Task: determine the pressure for which the density of states near the Fermi level of TaBrN (Cmmm) equals 0.40 states/eV per atom to within 0.01 states/eV per atom, using PBEsol calculations in SIESTA. The geometries used here come from relaxations with PBE. Restrict the search to 0, 4, 8 and 16 GPa, since these are the only settings at which runs can be carried out.

At 8 GPa the result is 0.38 states/eV per atom. The value is below the target. With a single run the direction is unknown, so we try 16 GPa, which gives 0.36 states/eV per atom. Linearly, the target would lie at about 0.0 GPa. The closest setting available is 0 GPa. It gives 0.45 states/eV per atom. The results at 0 GPa and 8 GPa bracket the target. At 4 GPa, between them, we obtain 0.41 states/eV per atom. That is close enough to the target, so we stop here.